We look among 13 crystals of space group P2_1/m that contain germanium for a lattice parameter b of 3.41 Å, within 0.03 Å. The lattice parameter b is computed for a single candidate at a time, using PBE in SIESTA 5.4.2. We already know the mean atomic mass of all candidates. Here it is.

| candidate | mean atomic mass (u) |
|---|---|
| Pd2SiGe | 78.39 |
| NiMoSiGe | 63.84 |
| NiIrSiGe | 87.91 |
| Pt2SiGe | 122.72 |
| Ir2SiGe | 121.29 |
| NiPtSiGe | 88.62 |
| Si2GeN4 | 26.40 |
| Pt4Si3Ge | 117.15 |
| Pd4Si3Ge | 72.82 |
| Ru2SiGe | 75.71 |
| NiPtGe2 | 99.76 |
| Ni4Si3Ge | 48.96 |
| Si2GeP4 | 36.10 |

A rule of thumb guides the next pick. In earlier results for crystals of space group P2_1/m that contain germanium, those with a higher mean atomic mass mostly have a larger lattice parameter b.

The first candidate is NiMoSiGe. Its lattice parameter b comes out at 3.35 Å. The result is below the target. We turn to a crystal with a higher mean atomic mass: Pd4Si3Ge, at 72.82 u. Its result is 3.41 Å. The result is within the tolerance of the target value. This crystal is the answer.